For MoTeSe (single layer), we search for the biaxial strain in its plane that brings the band gap to 1.086 eV. A result within 0.010 eV counts as a match. The method is LAK, and the program is VASP. Only the following settings are possible for the runs: 0, +0.5, +1 and +1.5 %.

The first run is at 0 %. It gives 1.293 eV. The search started at one end of the range, and the result was too high. That leaves only the settings on one side. I chose +0.5 % for the next run. The result was 1.248 eV.

The last step helped, but it was too small. The next run is at +1 %, further on. It gives 1.179 eV. From the last two runs, a straight line puts the target near +1.67 %. We use +1.5 %, which is nearest. This gives 1.093 eV. This is within the tolerance of the target, so the search ends.

Here are all the runs, from first to last.

| strain (%) | band gap (eV) |
|---|---|
| 0 | 1.293 |
| 0.5 | 1.248 |
| 1 | 1.179 |
| 1.5 | 1.093 |